The goal is the share of Nb replaced by W at which NbVC (P3m1) has a mean nearest-neighbour distance of 2.060 Å, to within 0.002 Å. Each run uses r2SCAN in GPAW. Runs are possible only at 0, 33.3, 66.7 and 100 %.

The first setting tried is 100 %. It yields 2.057 Å. The value from the first run is too low. That run used an extreme setting, so every remaining setting lies on one side. We try 66.7 % next and get 2.061 Å. This is within the tolerance. The search ends.